The goal is a volume per atom of 25.0 Å³ for Zn2TeSe (Pm), within 0.1 Å³. The setting varied is the biaxial strain in the (001) plane. Calculations use r2SCAN in VASP. The available settings are limited to -2.25, -1.5, -0.75 and 0 %.

The search starts at -0.75 %. The result is 25.3 Å³. The current value is too high. It is known that stretching a crystal usually gives it more volume. The search therefore moves to -1.5 %, which gives 25.0 Å³. The result is close enough to the target. The search finishes after two runs.